Which pressure brings the change in volume per atom of CsRbPb2I6 (P4/mmm) to -13.56 %, within 0.80 %? Calculations with PBEsol in GPAW 26.7.0 can answer this. Please keep in mind that only 1.5, 3, 4.5 and 6 GPa can be computed. Intermediate settings are not accessible.

At 3 GPa, the calculation gives -12.00 %.

Too high, but with only one run the direction is unknown. A run at 4.5 GPa gave -15.87 %.

This concludes the search without success. The results for 3 GPa and 4.5 GPa lie on either side of the target of -13.56 %, and no setting exists between them, but both miss the tolerance. Closest is 3 GPa, which gives -12.00 %. Linear interpolation puts the target at approximately 3.6 GPa.